This section searches for the biaxial strain in the (001) plane that gives LaMnZn2 (P4/mmm) a density of 7.08 g/cm³, with a tolerance of 0.01 g/cm³. All runs use SevenNet-l3i5, as implemented in SevenNet. The available settings are limited to -2.25, -1.5, -0.75 and 0 %.

At -1.5 %, the first run yields 7.13 g/cm³.

So far the value is too high. The next setting, -0.75 %, is chosen on the side indicated by the fact that stretching a crystal usually lowers its density, and it gives 7.08 g/cm³. This run is within the tolerance, and the search concludes after two runs.